# Candidate selection for a required maximum zone-centre phonon frequency without LO shift among crystals of space group P4/mmm

The task is to find which of 10 crystals of space group P4/mmm has a maximum zone-centre phonon frequency without LO shift of 181.4 cm⁻¹, to within 20.0 cm⁻¹. The maximum zone-centre phonon frequency without LO shift is calculated for one candidate at a time with vdW-DF-cx in SIESTA 5.4.2.

The volume per atom of each candidate is known from earlier calculations and is listed below.

| candidate | volume per atom (Å³) |
|---|---|
| YPbPTe | 28.17 |
| MgCuO2 | 10.20 |
| HfTiN2 | 10.60 |
| RbSr3AsSe2 | 35.89 |
| Cu4BN2Cl | 12.03 |
| Sc5InN6 | 11.58 |
| AlCu | 13.35 |
| CoNi | 10.48 |
| CaCoO2 | 11.24 |
| TiPbSeO2 | 16.38 |

The selection draws on earlier results for crystals of space group P4/mmm, in which a larger volume per atom has mostly been accompanied by a lower maximum zone-centre phonon frequency without LO shift.

We began with CoNi, which gives 317.1 cm⁻¹.

The value exceeds the target. We therefore moved to AlCu, whose volume per atom is larger at 13.35 Å³, and obtained 281.8 cm⁻¹.

Being too high, this points towards a larger volume per atom. The candidate TiPbSeO2, with a volume per atom of 16.38 Å³, gives 357.2 cm⁻¹.

TiPbSeO2 went the wrong way, against the expected trend. Evidently the volume per atom does not decide the matter alone. Since the value is too high, the search moves to a larger volume per atom and takes YPbPTe (28.17 Å³), which yields 177.2 cm⁻¹.

That matches the target of 181.4 cm⁻¹, so this is the crystal being looked for.